The question was at which biaxial strain in the (001) plane the mean nearest-neighbour distance of BN (zinc blende) reached 1.548 Å, within 0.002 Å. It was answered with GFN1-xTB calculations in tblite 0.8.0. Runs were available for -2, -1, 0, +1 and +2 %, and only for these.

Starting at 0 %, the calculation returned 1.564 Å. The value so far was too high. Because stretching a crystal usually moves its atoms apart, the next run used -1 %, which gave 1.556 Å.

From the last two runs, a linear estimate placed the target near -2.0 %. Since -2 % was the closest available setting, it was used, giving 1.549 Å. With this the target of 1.548 Å was met within the tolerance, and the search stopped.